Which share of Ca replaced by Mg gives CaF2 (fluorite) the wanted volume per atom

This entry looks for the share of Ca replaced by Mg at which CaF2 (fluorite) has a volume per atom of 11.31 Å³, within 0.20 Å³. The runs use PBE in VASP. No setting other than 0, 25, 50, 75 and 100 % is open for a run.

The first calculation is done at 0 %. It gives 13.99 Å³. The first run sat at the edge of the available settings. It came out too high. Settings on only one side are left to try. The run with 50 % gives 12.16 Å³. The last two points, joined by a straight line, meet the target at about 73 %. The closest setting on offer is 75 %. There the value is 11.26 Å³. This is within tolerance. The search ends at 75 %, with 11.26 Å³, after three runs.